At what biaxial strain in the (10-10) plane does Al2Ga6TeSe7 (P3m1) arrive at a density of 4.757 g/cm³, give or take 0.007 g/cm³? The search below answers this with SevenNet-l3i5+D3(BJ) calculations in SevenNet. Because runs can only be performed at -1, -0.5, 0, +0.5 and +1 %, the question comes down to choosing among these settings.

Starting at -1 %, the calculation returns 4.791 g/cm³. So far the result is too high. Physics offers a guide here: stretching a crystal usually lowers its density. Following that hint, the next run uses 0 % and yields 4.723 g/cm³. A straight line through the last two runs reaches the target at about -0.50 %. The nearest available setting is -0.5 %, which gives 4.757 g/cm³. With that, the target of 4.757 g/cm³ is met within the tolerance, and three runs turned out to be enough.